We want the pressure at which Ta2SO4 (C2/m) has a volume per atom of 19.8 Å³. A tolerance of 0.1 Å³ is allowed. The runs use PBEsol in VASP. The setting is limited to a fixed set. It can take 0, 1.5, 3 and 6 GPa, and nothing in between.

The first run is at 1.5 GPa. It gives 20.7 Å³.

The value so far is too high. Since pressure lowers the volume per atom, the next setting is 6 GPa. It gives 19.9 Å³. Close enough. The search stops after two runs.